## Searching crystals that contain silicon for a chosen effective hole mass

Which of 10 crystals that contain silicon has an effective hole mass of 1.547 mₑ, within 0.060 mₑ? We calculate the effective hole mass for one candidate at a time with PBEsol in Quantum ESPRESSO.

The table below shows the band gap of each candidate, as found in earlier calculations.

| candidate | band gap (eV) |
|---|---|
| HfSi4C5 (R3m) | 1.11 |
| SiGe (zinc blende) | 0.46 |
| ZrHfSi2O8 (Amm2) | 2.86 |
| ZnSiO3 (Ibam) | 3.47 |
| Si3GeAs4O2 (P1) | 0.70 |
| Si5Ge9 (R3m) | 0.37 |
| LiGaSiO4 (C2/m) | 3.56 |
| Si2GeSn3N8 (C2) | 1.07 |
| Mg4SiGeO8 (P3m1) | 3.93 |
| MgCu2SiSe3S (Cm) | 0.99 |

A guide for crystals that contain silicon: when the band gap is larger, the effective hole mass is mostly larger. Earlier results show this. The first calculation, for Si2GeSn3N8, gives an effective hole mass of 1.455 mₑ. The value is too low. Next comes HfSi4C5, whose band gap is larger, at 1.11 eV. It gives 0.659 mₑ. The rule of thumb failed for HfSi4C5. Its result is further from the target, so band gap is not the whole story. The search continues. Since the value is too low, the next candidate has a larger band gap. That is ZrHfSi2O8, with 2.86 eV. Its result is 1.465 mₑ. The result falls short of the target, so a larger band gap is needed. ZnSiO3 has 3.47 eV and gives 1.584 mₑ. This is the crystal we looked for.